The maximum zone-centre phonon frequency without LO shift of InCuO2 (R-3m) is to be brought to 686.6 cm⁻¹, within 2.0 cm⁻¹, by adjusting the strain along [0001] under uniaxial stress. Each run is an r2SCAN calculation in VASP 6.6.1. Only the settings -3, -2, -1 and 0 % may be used for the runs.

The initial run is made at −1 % and gives 680.6 cm⁻¹.

This is too low, and a single run cannot show which way to move, so a second run is made at −2 %. It gives 692.3 cm⁻¹. Between the adjacent settings −2 % and −1 % the result passes through the target of 686.6 cm⁻¹, but neither value is within the tolerance. The best available is −2 %, at 692.3 cm⁻¹. By linear interpolation the target would be reached at about −1.5 %.